This section describes a search for the biaxial strain in the (001) plane that brings the density of states near the Fermi level of Ir2Si2Ge (I4/mmm) to 0.389 states/eV per atom, within a tolerance of 0.004 states/eV per atom. All runs used PBEsol in the unnamed plane-wave code. Only the settings 0, +0.75, +1.5 and +2.25 % are accessible in these calculations.

At 0 %, the first calculation yields 0.370 states/eV per atom. Because the first run was made at an extreme setting and its value came out too low, the search can move in one direction only. With +1.5 %, the result is 0.414 states/eV per atom. A straight line through the last two runs reaches the target at about +0.65 %. The nearest available setting is +0.75 %, which gives 0.387 states/eV per atom. That result lies within the tolerance, so the search stops after three runs.